Runs with PET-OMAD-S in UPET 0.3.1 are used to determine the share of B replaced by Al at which BN (zinc blende) has a density of 3.39 g/cm³, within 0.01 g/cm³. Calculations are available only at 0, 25, 50, 75 and 100 %.

The first run, at 100 %, gives 3.24 g/cm³. A value below the target from the first run, taken at an end of the range, leaves only one direction open. Next in that direction is 50 %, with a result of 3.39 g/cm³. That is close enough to the target of 3.39 g/cm³, and the search stops after two runs.